One candidate at a time, PBEsol calculations in VASP give the formation energy of 12 crystals that contain niobium, until one reaches -2.714 eV/atom within 0.090 eV/atom.

Each candidate's volume per atom, as obtained in earlier calculations, is given in the table.

| candidate | structure | volume per atom (Å³) |
|---|---|---|
| Ta2Nb3As5 | R-3m | 17.72 |
| BaSrNbPbO6 | Pmmm | 15.18 |
| NbNO | C2/m | 13.37 |
| KLaHfNbO6 | F-43m | 13.22 |
| CsNb2BiO7 | P4/mmm | 15.39 |
| Ta2Nb2Sb3As4P | Cm | 19.05 |
| TaNb3S8 | P2/m | 18.94 |
| Nb2MoO6 | P4_2/mnm | 11.39 |
| NbAlO4 | P2_1/c | 9.39 |
| NbReP2 | Pmm2 | 14.56 |
| Nb6WC2N5 | P3m1 | 10.72 |
| NbAsO4 | Cmmm | 11.87 |

The choice is guided by earlier results for crystals that contain niobium: where the volume per atom is larger, the formation energy is mostly higher as well.

1. The search begins with Ta2Nb2Sb3As4P, at -0.416 eV/atom.
2. This is too high, so a crystal with a smaller volume per atom is next: Nb2MoO6, at 11.39 Å³. It gives -2.444 eV/atom.
3. A straight line through the last two points meets the target at a volume per atom of about 10.37 Å³, so Nb6WC2N5 (10.72 Å³) is next. It gives -0.951 eV/atom.
4. The result for Nb6WC2N5 moved away from the target, against the rule of thumb, so the volume per atom does not decide alone. The search continues. Since the value exceeds the target, NbAlO4 follows, with a smaller volume per atom (9.39 Å³) and a result of -2.721 eV/atom.

With the target of -2.714 eV/atom met within tolerance, this crystal ends the search. In total, four runs were made.